The target is a formation energy of -1.41 eV/atom, within 0.07 eV/atom, and the candidates are 14 crystals that contain vanadium. Calculations with PBEsol in GPAW 26.7.0 are run for one of them at a time.

The following table lists the mean nearest-neighbour distance for each candidate, taken from earlier calculations.

| candidate | structure | mean nearest-neighbour distance (Å) |
|---|---|---|
| TaVP2 | Imm2 | 2.423 |
| Na4VSiF12 | R-3m | 1.973 |
| Hf2VNiSi4 | Pm | 2.440 |
| ZrNbV2Si4 | Pmm2 | 2.517 |
| VWN2 | P-6m2 | 2.110 |
| ZrVTe3S5 | P1 | 2.467 |
| Ta5VC4 | P-3m1 | 2.143 |
| VSiO2 | R-3m | 1.859 |
| VTl3Se3S | R3m | 2.513 |
| LaVN2F2 | Imma | 1.879 |
| VSeO | Pmn2_1 | 2.059 |
| VSe | rock salt | 2.604 |
| TiNbVN3 | Imm2 | 2.081 |
| Nb2VN3 | P-6m2 | 2.149 |

In earlier results for crystals that contain vanadium, the mean nearest-neighbour distance and the formation energy mostly rise together: a larger mean nearest-neighbour distance tends to come with a higher formation energy. This informs which candidate we take. For VSiO2, the first candidate, the formation energy is -1.77 eV/atom. That is too low, so we turn to a crystal with a larger mean nearest-neighbour distance: VSeO, whose mean nearest-neighbour distance is 2.059 Å. It gives -1.34 eV/atom. The search is complete after two runs, since this crystal meets the requirement.